**A target minimum direct gap among crystals of space group R32**

Which of 14 crystals of space group R32 has a minimum direct gap of 2.675 eV, within 0.200 eV? To answer this, candidates are calculated one after another with HSE06@PBE in GPAW. Before these calculations, the structures were relaxed with a different method, PBE.

For every candidate, the mean atomic mass is known beforehand, as shown below.

\begin{tabular}{lr}
\hline
candidate & mean atomic mass (u) \\
\hline
RbBe2BO3F2 & 22.3 \\
GaInS3 & 56.1 \\
CsBe2BO3F2 & 27.5 \\
BaHfAl2O6 & 46.6 \\
LuAl2BiO6 & 53.4 \\
HfCdO3 & 67.8 \\
SrAl2SnO6 & 35.6 \\
YAl2BiO6 & 44.8 \\
SrGeO3 & 41.6 \\
CdSiO3 & 37.7 \\
SnPbO3 & 74.8 \\
GeSnO3 & 47.9 \\
KBe2BCl2O3 & 20.8 \\
AlInO3 & 38.0 \\
\hline
\end{tabular}

For crystals of space group R32, earlier results show that a higher mean atomic mass mostly goes with a smaller minimum direct gap, and the choice of candidates followed this trend. The first candidate is HfCdO3, and its minimum direct gap comes out as 4.008 eV. Too high, so a crystal with a higher mean atomic mass is tried: SnPbO3, at 74.8 u, which gives 2.562 eV. This crystal is therefore the one the search was looking for.